Using HSEsol in VASP, we calculated the density of one candidate at a time, looking among 11 crystals of two elements for a value of 5.37 g/cm³ within 0.20 g/cm³.

Before any runs were made, the mean atomic mass of every candidate was available, and the table listed it.

```
candidate    structure  mean atomic mass (u)
SnTe         rock salt                   123
CdO          rock salt                    64
BN         zinc blende                    12
GaAs       zinc blende                    72
HgSe       zinc blende                   140
BeTe       zinc blende                    68
GaSb       zinc blende                    96
SiC        zinc blende                    20
AlPt         CsCl type                   111
ZnS        zinc blende                    49
BAs        zinc blende                    43
```

For crystals of two elements, earlier results indicated that a higher mean atomic mass mostly went with a higher density. We used this to choose among the candidates.

The first candidate was BN, whose density came out as 3.57 g/cm³.

The value lay below the target, so the search moved to a higher mean atomic mass. For BAs, with 43 u, the calculation gave 5.32 g/cm³.

This crystal met the target within the tolerance, and the search ended after two runs.